Among 14 crystals of three elements, the crystal with a bulk modulus of 159.1 GPa, within 7.0 GPa, was searched for by calculating candidates individually with PET-MAD-S 1.6 in UPET. The mean nearest-neighbour distance of each candidate, as obtained in earlier calculations, appears in the table below.

```
candidate	structure	mean nearest-neighbour distance (Å)
Al5Sb3P2	R3m	2.497
TaNbGe4	F222	2.638
Li3TlTe3	Pm-3m	3.001
GaInS3	R32	2.478
ZrWO4	Pc	2.032
B4PN3	P-43m	1.673
Nb2GeSe	Imm2	2.623
Ga3InN4	P-43m	1.985
Al2PN	Pmc2_1	2.031
Sn4SeS7	R3m	2.590
Al3Ga4P7	R3m	2.362
YScN2	Pmmn	2.298
TiZnCl6	R-3	2.367
ThSc3As4	Pm-3m	2.843
```

Among crystals of three elements, earlier results show that a larger mean nearest-neighbour distance generally goes with a lower bulk modulus. This trend guided the choice of candidates.

For the first candidate, TiZnCl6, the calculation gave 32.9 GPa. To raise the value, a candidate with a smaller mean nearest-neighbour distance was selected. B4PN3, with 1.673 Å, gave 271.4 GPa. A linear estimate based on the two latest results puts the target near a mean nearest-neighbour distance of 2.000 Å. The nearest remaining candidate is Ga3InN4, with 1.985 Å, which yielded 174.7 GPa. Fitting a straight line to the last two results suggests a mean nearest-neighbour distance of roughly 2.035 Å. ZrWO4, at 2.032 Å, is the closest of the candidates left and gave 208.9 GPa. Contrary to the rule of thumb, the value for ZrWO4 lies further from the target, so the mean nearest-neighbour distance is not all that matters. The search was continued. To lower the value, a candidate with a larger mean nearest-neighbour distance was selected. YScN2, with 2.298 Å, gave 163.1 GPa. This crystal thus satisfies the target of 159.1 GPa and concludes the search.